## Finding a band gap match among crystals of space group P1

This search looks for a crystal among 15 crystals of space group P1 whose band gap comes to 3.637 eV, to within 0.100 eV. Each is calculated in turn with PBE in CP2K. Structures were relaxed beforehand with PBEsol. The table lists the known mean atomic mass of each candidate.

```
candidate	mean atomic mass (u)
Sc2TeSeO	62.5
La3Y3TaNbSe14	93.8
Si8Ge3Sn	46.8
SiGe2CN4O2	27.3
HfSi4Ge3O16	31.9
K2Li8NbSbO10	23.1
PtSn3P2	102.2
La3Y3TaNbO14	53.7
Si10Ge5Sn	47.7
Sc2Al2GaInN6	34.4
MnIrB2P2	55.1
La3Y3TaNbS14	63.9
ScGa2InN4	44.4
Al3Ga2In6BSb12	99.2
ZrNb2Si3O12	30.7
```

The choice follows a trend seen before in crystals of space group P1. A higher mean atomic mass there mostly means a smaller band gap. Run 1, La3Y3TaNbO14: 3.180 eV. The result is below target, so Si8Ge3Sn, with a lower mean atomic mass of 46.8 u, is next. It gives 0.474 eV. Si8Ge3Sn moves away from the target despite its mean atomic mass. The rule of thumb is only rough. Result too low. Next candidate K2Li8NbSbO10, mean atomic mass 23.1 u, lower than before. Result 3.656 eV. Target met. This crystal ends the search after three runs.